Using VASP 6.6.1 and mBJ, the band gap of 12 crystals that contain zinc is calculated candidate by candidate until one reaches 1.393 eV within 0.100 eV. Structural relaxation was not part of these runs: it had been done before with r2SCAN. The candidates, with their known mean atomic mass, are:

```
candidate,mean atomic mass (u)
Mg3ZnCd4O8 (P1),45
ZnCu2GeSe4 (I-42m),73
Zn5Se4S (R3m),67
MgZnMo2O8 (P2),34
Zn5Cd3O8 (Pm),50
ZnAlInO4 (Imma),39
Cu2ZnSnSe4 (I-42m),78
MgZnO2 (I-42d),30
V2Zn3O8 (Cmce),33
Zn3P2 (P4_2/nmc),52
MgZn3O4 (Cm),36
Ca3ZnS4 (Pm-3m),39
```

Among crystals that contain zinc, earlier results show that the band gap is mostly smaller where the mean atomic mass is higher. This rule guides the search.

For MgZnMo2O8, the first candidate, the result is 3.057 eV. Too high, then. Next is Zn3P2, whose mean atomic mass of 52 u is higher, and it yields 1.342 eV. Here we have found the crystal in question, and no further run is needed.